**Selection of crystals that contain carbon with a given longitudinal speed of sound**

The aim is to find, among 11 crystals that contain carbon, one with a longitudinal speed of sound of 6.857 km/s within 0.090 km/s. Candidates are calculated one after the other with SevenNet-0 in SevenNet 0.13.0.

The mean atomic mass of each candidate is already known and is listed below.

```
candidate  structure  mean atomic mass (u)
WMo3C4          Pmm2                    65
Hf6TaC7         R-3m                    95
TaNb2C3           Cm                    67
Zr2NbCN2       P-3m1                    53
ScHfC2          R-3m                    62
TiNb2C3        P-3m1                    45
CuSeCN        P6_3mc                    42
TiTa4WC6        C2/m                    86
TaSi7C8          R3m                    30
Nb4Cr4CN3       Amm2                    53
VWC2           P-6m2                    65
```

Since earlier results for crystals that contain carbon mostly pair a higher mean atomic mass with a lower longitudinal speed of sound, the candidates are chosen accordingly. The first candidate is VWC2, with a longitudinal speed of sound of 6.554 km/s. This is too low, so a crystal with a lower mean atomic mass is next: ScHfC2, with a mean atomic mass of 62 u. It gives 6.912 km/s. This result lies within the tolerance, so this crystal is the one looked for.